To find the biaxial strain in the (0001) plane that brings the mean nearest-neighbour distance of LuBO3 (R-3c) to 1.5581 Å (within 0.0009 Å), I ran a series of PBEsol calculations in VASP. My runs are limited to -2, -1, 0, +1 and +2 %, with nothing in between.

At 0 % the first calculation gives 1.5533 Å. The current value is too low. I went to +1 % because stretching a crystal usually moves its atoms apart, and that run returned 1.5578 Å. Since this is within the tolerance, I ended the search here.